Calculations in CP2K with PBE give the band gap of one candidate at a time. The search covers 12 crystals that contain scandium. The target is 0.940 eV, within 0.200 eV.

From earlier calculations, we already have the formation energy for each candidate:

| candidate | structure | formation energy (eV/atom) |
|---|---|---|
| Sc2SiSnO7 | Cm | -2.690 |
| ScGeSbS4 | I-4m2 | -0.738 |
| Sc2Hf2InN5 | R-3m | -1.534 |
| ScAl2GaN4 | P-42m | -1.189 |
| Sc2InN3 | I4/mmm | -1.187 |
| Sc3ZrHf2FeTe2 | Amm2 | -0.568 |
| YScO3 | P3m1 | -3.457 |
| ScTiCN | R3m | -1.299 |
| LaScSi2O7 | C2 | -3.107 |
| Sc3AlSi | Pm-3m | -0.156 |
| ScAlIn2N4 | Fmmm | -0.526 |
| Y3Sc2InN6 | P2/m | -1.458 |

For crystals that contain scandium, earlier results help. When the formation energy is higher, the band gap is mostly smaller. The choice follows this trend. The first candidate is ScAl2GaN4. Its band gap comes out at 2.871 eV. That is too high. So a crystal with a higher formation energy comes next: Sc3AlSi, whose formation energy is -0.156 eV/atom. It gives 0.000 eV. By a straight line through the last two points, the target needs a formation energy near -0.494 eV/atom. ScAlIn2N4 is closest, at -0.526 eV/atom, and gives 0.885 eV. The result matches 0.940 eV within the tolerance. The search among the crystals stops here.